### The substitution energy across bismuth-doped crystals and the search for a target value

Goal: a substitution energy of 1.41 eV, within 0.30 eV, among 12 bismuth-doped crystals. Method: MACE-MPA-0 in MACE 0.3.16, applied to one candidate after another. Earlier calculations give the distance to the site's neighbours of each candidate. The table lists these values.

```
candidate   crystal structure                             defect  mean distance to neighbours (Å)
Hf3TiO8                 I-42m         Bi-doped, cell of 24 atoms                             2.36
Zr2SiGeO8                 I-4         Bi-doped, cell of 24 atoms                             2.37
Sb4Te3Se3                 P-1         Bi-doped, cell of 30 atoms                             3.04
MoTe2                       –  Bi-doped, sheet, cell of 36 atoms                             2.89
TiGeO3                      –  Bi-doped, sheet, cell of 30 atoms                             2.10
GeSb2Te3Se                  –  Bi-doped, sheet, cell of 28 atoms                             2.85
Cu2ZnSnSe4              I-42m         Bi-doped, cell of 40 atoms                             2.85
SiGe                       Cm         Bi-doped, cell of 36 atoms                             2.70
WSiGe                    I4mm         Bi-doped, cell of 27 atoms                             2.79
Pd2Si                   P-62m         Bi-doped, cell of 27 atoms                             2.69
PtS                  P4_2/mmc         Bi-doped, cell of 32 atoms                             2.71
Be4Te3Se                P-43m         Bi-doped, cell of 32 atoms                             2.47
```

The trend holds within bismuth-doped crystals. Earlier results link a larger distance to the site's neighbours to a lower substitution energy in most cases. So the distance to the site's neighbours guides the choice.

We start with Bi-doped Sb4Te3Se3. The result is 0.45 eV. We are below the target. We pick a crystal with a smaller distance to the site's neighbours. That is Bi-doped MoTe2, with 2.89 Å, and it gives 1.21 eV. The target was 1.41 eV. This crystal meets it, so the search stops here.